### Selecting from crystals of space group P2_1/c by band gap

Target: a band gap of 5.9 eV within 0.2 eV, among 9 crystals of space group P2_1/c. Each candidate is calculated in turn with r2SCAN+rVV10 in the unnamed plane-wave code. Known mean atomic mass of each candidate:

<table>
<tr><th>candidate</th><th>mean atomic mass (u)</th></tr>
<tr><td>KHCO3</td><td>16.7</td></tr>
<tr><td>TiO2</td><td>26.6</td></tr>
<tr><td>CuF2</td><td>33.8</td></tr>
<tr><td>AgO</td><td>61.9</td></tr>
<tr><td>WO3</td><td>58.0</td></tr>
<tr><td>GaI3</td><td>112.6</td></tr>
<tr><td>As2O3</td><td>39.6</td></tr>
<tr><td>SnBr4</td><td>87.7</td></tr>
<tr><td>ScOF</td><td>26.7</td></tr>
</table>

The search is guided by earlier results for crystals of space group P2_1/c: where the mean atomic mass is higher, the band gap is mostly smaller. Starting with WO3: band gap 2.1 eV. Below the target, so a lower mean atomic mass is tried next. KHCO3, at 16.7 u, gives 5.9 eV. Close enough to 5.9 eV, so this is the crystal sought.